## How to pick, from crystals that contain cadmium, a crystal with a chosen band gap

We want to find, among 14 crystals that contain cadmium, a crystal with a band gap of 1.51 eV, allowing 0.10 eV either way. The band gap is calculated for one candidate after another with SCAN in GPAW. The structures used here were relaxed beforehand with PBEsol, another method. The table below gives the mean atomic mass of each candidate, which we know beforehand.

```
candidate	structure	mean atomic mass (u)
CdSe	zinc blende	95.7
BeCdSeS	P3m1	58.1
ZnCd3S4	Pm	66.4
Cs2CdPbF6	Fm-3m	69.9
Li4ZnCdCl8	F-43m	34.9
Cd4SeS3	P-43m	78.1
CsCdF3	cubic perovskite	60.5
CdS	zinc blende	72.2
Li2CdCl4	spinel	38.3
Zn3CdS4	P3m1	54.6
ZnCdSe2	P3m1	83.9
Cs2CdPbF6	R-3m	69.9
MgCdSn2O6	R3	47.0
Mg2ZnCdS4	Pm	44.3
```

Earlier results for crystals that contain cadmium show that those with a higher mean atomic mass mostly have a smaller band gap. We can use this to guide our choice. To begin, we take MgCdSn2O6, which gives 2.33 eV. We are above the target, so we go to BeCdSeS, whose mean atomic mass of 58.1 u is higher. This gives 1.50 eV. This is within the tolerance of the target, so this crystal is the one we were looking for.